The aim is to determine at which pressure the minimum direct gap of BaSn2PbO6 (P4/mmm) reaches 2.14 eV, within 0.05 eV. This is addressed with calculations at the PBE level in CP2K 2026.2. The underlying structures are those obtained from an earlier relaxation with PBEsol. Calculations are available only at 0, 5, 10 and 15 GPa.

A first calculation at 0 GPa yields 1.74 eV. A value that is too low at the very edge of the range leaves only one direction open. Accordingly, 5 GPa is tried next, with a result of 2.11 eV. This satisfies the tolerance. The search therefore ends, having required two runs in total.